For BiVO4 (I4_1/amd), we search for the biaxial strain in the (001) plane that gives an in-plane stress of 3.9 GPa within 0.5 GPa. The calculations use PBEsol in VASP. The available settings are -2.4, -1.2, +1.2 and +2.4 %, and no others.

The search begins at -1.2 %, where the result is -2.5 GPa.

The current result is too low. It is known that more stretching needs more tensile stress. The search accordingly steps to +2.4 %, where the value becomes 3.9 GPa.

The value falls within the tolerance, and the search concludes here.